### Finding the biaxial strain in the (010) plane that gives GaIn3Te2Se2 (F222) a chosen density

For GaIn3Te2Se2 (F222), the density should reach 5.59 g/cm³, within 0.01 g/cm³. The task is to find the biaxial strain in the (010) plane at which this happens. Each run is a PBE calculation in VASP. We were limited to runs at -1.5, -0.75, 0, +0.75 and +1.5 %.

The search begins at +1.5 %. Here the result is 5.53 g/cm³. So far the result is too low. Since stretching a crystal usually lowers its density, the next setting should be 0 %. The run with 0 % gives 5.64 g/cm³. A linear estimate from the last two runs puts the target near +0.68 %. The closest setting I can use is +0.75 %. The result there is 5.59 g/cm³. The result matches 5.59 g/cm³ within the tolerance. So the search stops after three runs.